The 12 films with (100) faces that contain tungsten considered here are calculated one at a time with PET-OMAD-S in UPET, until one gives a surface energy of 2.7 J/m² within 0.1 J/m².

Values of the mean nearest-neighbour distance from earlier calculations are given for each candidate in the table below.

```
candidate,crystal structure,film,mean nearest-neighbour distance (Å)
NbW(100),Cmmm,8.1 Å,2.6783
TiWO5(100),Pmn2_1,9.5 Å,1.7929
TiVW2N2(100),Imm2,4.2 Å,2.0396
Ta8W(100),I4/mmm,14.7 Å,2.7523
W5Mo(100),C2/m,14.2 Å,2.6731
WMo(100),Cmmm,7.9 Å,2.6409
WMo2(100),Fmmm,7.8 Å,2.6263
TaWMo(100),Fmm2,4.8 Å,2.6099
WGe2(100),I4/mmm,10.0 Å,2.6464
Pt3W(100),I4/mmm,5.9 Å,2.6844
W2MoSi4Ge2(100),Fmm2,4.6 Å,2.5390
VW3Si6Ge2(100),C2/m,11.8 Å,2.5467
```

In earlier results for films with (100) faces that contain tungsten, those with a larger mean nearest-neighbour distance have mostly shown a higher surface energy. The search makes use of this. Starting with TiWO5(100), one obtains 0.8 J/m². With the result below the target, W2MoSi4Ge2(100) follows, having a mean nearest-neighbour distance of 2.5390 Å, which is larger. Its result is 2.0 J/m². The value lies below the target, so Ta8W(100), whose mean nearest-neighbour distance of 2.7523 Å is larger, is calculated next, giving 2.7 J/m². The result falls within the tolerance of the target, so this is the crystal being sought.